At which biaxial strain in the (0001) plane does the mean nearest-neighbour distance of GaInP2 (P3m1) come to 2.4766 Å, within 0.0020 Å? We answer this with PBE calculations in VASP. The workflow supports runs at 0, +1.5, +3 and +4.5 % and at no other settings.

The starting point is 0 %, with a result of 2.4498 Å. So far the result is too low. We know that stretching a crystal usually moves its atoms apart, and that points the search toward +1.5 %. The run with +1.5 % gave 2.4630 Å.

Drawing a straight line through the last two results puts the target at about +3.0 %. We run at +3 %, the closest setting available, and get 2.4758 Å. That falls within the tolerance, which finishes the search after three runs.